The share of K replaced by Cs is sought at which KNaSe (half-Heusler) has a mean nearest-neighbour distance of 3.205 Å, with a tolerance of 0.020 Å. Calculations with r2SCAN in the unnamed plane-wave code decide the question. Runs can be performed at 0, 25, 50, 75 and 100 %, and at no other setting.

A first calculation at 50 % returns 3.253 Å. Too high. With one point the direction is undetermined, so the next run is at 75 %: 3.295 Å. The linear estimate based on the last two runs is 21 %. At 25 %, the nearest setting available, the result is 3.178 Å. The search ends without a setting within the tolerance. The neighbouring settings 25 % and 50 % give results on either side of 3.205 Å. The nearest result is that of 25 %, 3.178 Å. A straight line between the two results gives the target at approximately 34 %.